## Selecting a crystal from crystals of space group R-3 that contain oxygen by its transverse speed of sound

The task is to find, among 9 crystals of space group R-3 that contain oxygen, a crystal with a transverse speed of sound of 2.40 km/s to within 0.04 km/s. Each candidate is calculated in turn with MACE-MPA-0 in MACE 0.3.16. The volume per atom of each candidate is known from earlier calculations and is listed in the following table.

\begin{tabular}{lr}
\hline
candidate & volume per atom (Å³) \\
\hline
ScInBi2O6 & 15.0 \\
Ba2SrRuO6 & 16.1 \\
ScAlBi2O6 & 12.8 \\
Li2NbBiO6 & 11.9 \\
LiTa2AgO6 & 11.8 \\
ScGaBi2O6 & 13.4 \\
La2ScAlO6 & 12.2 \\
GaInO3 & 11.5 \\
AlGaB2O6 & 8.6 \\
\hline
\end{tabular}

For crystals of space group R-3 that contain oxygen, earlier results indicate that the transverse speed of sound is mostly lower where the volume per atom is larger, and the search made use of this.

The first candidate is ScAlBi2O6, whose transverse speed of sound comes out as 2.92 km/s. The value exceeds the target, so the next candidate has a larger volume per atom. This is ScGaBi2O6, with 13.4 Å³, and it gives 2.69 km/s. The straight line through the last two points reaches the target at a volume per atom near 14.2 Å³, and ScInBi2O6, whose volume per atom of 15.0 Å³ is closest among those left, yields 2.61 km/s. The result is above the target, so Ba2SrRuO6, with a larger volume per atom of 16.1 Å³, is calculated next and gives 1.61 km/s. After four runs, no untried candidate remains with a volume per atom between 15.0 Å³ and 16.1 Å³, which is the interval where the results and the guiding rule place the wanted crystal. Of the crystals computed, ScInBi2O6 came closest, with 2.61 km/s.